## Selection by electronic permittivity within crystals of space group Immm

Among 8 crystals of space group Immm, a crystal is sought whose electronic permittivity lies within 0.200 of 4.539. The electronic permittivity is obtained candidate by candidate from PBE calculations in VASP. Earlier calculations provide the band gap for every candidate, as set out in the following table.

| candidate | band gap (eV) |
|---|---|
| Ca3MgF8 | 6.6 |
| Na2PtO2 | 1.4 |
| Rb2PtS2 | 1.2 |
| Si3GeO8 | 3.5 |
| Ti3SiO8 | 1.5 |
| MgPb2SeS2 | 0.6 |
| Sc2AlN3 | 0.5 |
| TiSi3O8 | 1.7 |

Among crystals of space group Immm, earlier results indicate that a larger band gap mostly goes with a lower electronic permittivity. The selection of candidates is guided accordingly.

The first candidate is Sc2AlN3, whose electronic permittivity comes out as 9.159. As the value is too high, the search moved to a larger band gap, taking Si3GeO8 (3.5 eV). The outcome was 3.684. Because the result is too low, a candidate with a smaller band gap followed, namely TiSi3O8 with 1.7 eV. The calculated value is 4.585. As this agrees with the target of 4.539, the crystal in question is the one sought, found after three runs.